Exercise: which of 11 crystals that contain niobium has a maximum zone-centre phonon frequency without LO shift of 226.2 cm⁻¹, within 20.0 cm⁻¹? The maximum zone-centre phonon frequency without LO shift is calculated with PBEsol in VASP, one candidate at a time. The table lists the volume per atom for each candidate. These values come from earlier calculations.

| candidate | volume per atom (Å³) |
|---|---|
| NbFeO4 (Cmmm) | 11.015 |
| NbCo2Rh (P4/mmm) | 12.466 |
| TiNbGe2 (R-3m) | 17.160 |
| NbTe4 (P4/mcc) | 28.575 |
| K2TaNbO6 (P4mm) | 12.736 |
| ZrNbSi2 (R-3m) | 17.721 |
| BaCaNb2O6 (Fm-3m) | 13.072 |
| NbCu3S4 (P-43m) | 19.957 |
| NaNbN2 (R-3m) | 11.767 |
| TaNb2 (I4/mmm) | 17.523 |
| NbMo (R-3m) | 16.757 |

Among crystals that contain niobium, a larger volume per atom mostly goes with a lower maximum zone-centre phonon frequency without LO shift. This is known from earlier results, and it guides our choice.

For NaNbN2, the first candidate, we get 648.6 cm⁻¹. The value exceeds the target. Next is NbCu3S4, with a larger volume per atom, namely 19.957 Å³. The calculation gives 433.0 cm⁻¹. A linear estimate from the last two results gives a volume per atom of about 27.813 Å³. Among the crystals left, NbTe4 is nearest, at 28.575 Å³. There we get 224.8 cm⁻¹. The search ends here, since this crystal is the one we looked for.